The question is this. At which shear strain between [001] and [110] does the minimum optical phonon frequency of SnO2 (rutile) reach 34.9 cm⁻¹, within 1.0 cm⁻¹? We answer it with calculations using PBEsol in SIESTA. Only a fixed set of settings can be run: 0, +1.2, +2.4 and +3.6 %.

At 0 %, the starting point, the value comes out as 49.7 cm⁻¹. The first setting tried was the outermost one available. The value it produced was too high. Only one direction is left open. The next run uses +1.2 % and returns 35.2 cm⁻¹. That is close enough to 34.9 cm⁻¹, and we can stop here.